Task: find the share of N replaced by P at which the density of BN (zinc blende) reaches 3.48 g/cm³, within 0.03 g/cm³. Calculations with PBE in Quantum ESPRESSO 7.5. Runs are available only at 0, 25, 50, 75 and 100 %.

Initial setting 25 %, result 3.26 g/cm³. Low by more than the tolerance. Second point at 75 %: 3.05 g/cm³. Wrong way. Try 0 %: 3.47 g/cm³. The result is close enough to 3.48 g/cm³. Search ends.